# Looking through crystals that contain silicon for a given effective electron mass

I used PBE+D3(BJ) in CP2K to find which of 10 crystals that contain silicon reaches an effective electron mass of 0.59 mₑ. The tolerance was 0.01 mₑ, and each run covered one candidate. I took structures that had already been relaxed with PBEsol. I looked up the minimum direct gap for each candidate in earlier calculations. The table below lists them.

```json
[
  {"candidate": "SiC3", "structure": "Imm2", "minimum direct gap (eV)": 1.34},
  {"candidate": "ZnSiCS", "structure": "R3m", "minimum direct gap (eV)": 2.02},
  {"candidate": "Cd4SiSnO8", "structure": "I-4", "minimum direct gap (eV)": 1.05},
  {"candidate": "SnSiO4", "structure": "C2", "minimum direct gap (eV)": 3.18},
  {"candidate": "Si5GeN8", "structure": "Cc", "minimum direct gap (eV)": 4.32},
  {"candidate": "Rb2Ag2SiGeO6", "structure": "C2", "minimum direct gap (eV)": 1.62},
  {"candidate": "SiO2", "structure": "P6_3/mmc", "minimum direct gap (eV)": 5.40},
  {"candidate": "SiGe5N8", "structure": "F-43m", "minimum direct gap (eV)": 1.98},
  {"candidate": "SiO2", "structure": "P6_222", "minimum direct gap (eV)": 5.83},
  {"candidate": "Mg4SiSnO8", "structure": "I-4", "minimum direct gap (eV)": 2.91}
]
```

For crystals that contain silicon, earlier results link the two properties. Those with a larger minimum direct gap mostly have a larger effective electron mass. I picked candidates on that basis. The search began with SiC3. That gives 0.41 mₑ. Too low, so I picked Si5GeN8, whose minimum direct gap is larger at 4.32 eV. Its result is 0.57 mₑ. This falls short. SiO2 (P6_3/mmc) has a larger minimum direct gap, 5.40 eV, so I tried it next. It gives 0.59 mₑ. That settles it, after three runs in total.